The target is an effective electron mass of 0.544 mₑ, within 0.050 mₑ, among 10 crystals that contain carbon. Each candidate is calculated in turn with PBE, using VASP 6.6.1.

Known values of the band gap from earlier calculations are collected for all candidates here.

\begin{tabular}{lrr}
\hline
candidate & structure & band gap (eV) \\
\hline
Zr2Si3C5 & P3m1 & 0.80 \\
LiAlC & P6\_3/mmc & 1.84 \\
ZrSi3C4 & P3m1 & 0.73 \\
SrMgC2O6 & Pmc2\_1 & 4.27 \\
BaTeCNCl & P2\_1/m & 2.68 \\
LiCNO & R3m & 4.79 \\
Sc2GaInCd2C4 & I-42m & 0.39 \\
LiC & Immm & 3.30 \\
ZnCdC2S6 & R-3 & 0.62 \\
Rb2PtC2 & P-3m1 & 1.08 \\
\hline
\end{tabular}

The choice is guided by earlier results for crystals that contain carbon: those with a larger band gap mostly have a larger effective electron mass. Starting with BaTeCNCl gives 1.643 mₑ. Too high a value calls for a smaller band gap. The candidate Sc2GaInCd2C4, with 0.39 eV, is calculated next and gives 0.202 mₑ. Joining the two latest results by a straight line points to a band gap of roughly 0.93 eV. Zr2Si3C5, with 0.80 eV, is nearest among those left and yields 0.543 mₑ. The search ends here, since this crystal meets the target of 0.544 mₑ.